Matching a desired electron affinity within films with (11-20) faces that contain tin

The aim is to identify, from 15 films with (11-20) faces that contain tin, a crystal whose electron affinity equals 2.848 eV with a tolerance of 0.060 eV. Candidates are calculated one after another with PBE in GPAW 26.7.0. The crystal structures had previously been relaxed with PBEsol.

Earlier calculations provide the band gap for every candidate, as summarised in the following table.

```
candidate          crystal structure             film  band gap (eV)
Ge2Sn(11-20)                    P3m1  6.3 Å, H-capped           1.08
CsRbSnF6(11-20)                 P3m1           12.4 Å           5.17
ZnSnTeSe(11-20)                  R3m           10.2 Å           1.05
SnPbTeSe(11-20)                  R3m            8.8 Å           0.75
Si3SnC4(11-20)                  P3m1            8.0 Å           0.48
Si5Sn(11-20)                    P3m1  4.0 Å, H-capped           2.16
Ge2Sn3C(11-20)                  P3m1            4.1 Å           0.44
Ge2SnTe2Se(11-20)               P3m1            8.4 Å           0.69
Li2CdGe2Sn(11-20)                R3m            4.5 Å           0.21
NaSnS2(11-20)                   R-3m            7.7 Å           1.18
Sn2PbTe2Se(11-20)               P3m1            8.8 Å           0.70
CdSnAsP(11-20)                   R3m            8.5 Å           0.41
SnPbTe2(11-20)                  R-3m            9.0 Å           0.63
SnPbSeS(11-20)                   R3m            8.4 Å           0.93
Si2GeSnC2(11-20)                P3m1            7.0 Å           0.15
```

For films with (11-20) faces that contain tin, earlier data suggest that the electron affinity is mostly smaller where the band gap is larger, which is used to direct the search.

We begin with SnPbTe2(11-20), for which the electron affinity is 3.899 eV.

As this exceeds the target, a crystal with a larger band gap is chosen next: Si5Sn(11-20), with 2.16 eV, which gives 2.841 eV.

This crystal therefore meets the criterion of 2.848 eV, and the search concludes after two runs.